The question is which thickness of a film with (110) faces brings the ionisation energy of BN (zinc blende) to 6.45 eV, within 0.02 eV. Calculations with PBE in ABINIT 10.8.3 answer it. All crystal structures come from an earlier relaxation with r2SCAN. The set of possible settings is limited to 3.8, 5.1, 6.4 and 7.7 Å.

Run one is at 7.7 Å. It gives 6.57 eV.

The first setting lay at the edge of the range. The resulting value was too high. The search could only continue in one direction. It continued with 5.1 Å. The value there is 6.46 eV.

This is within the tolerance. The search ends.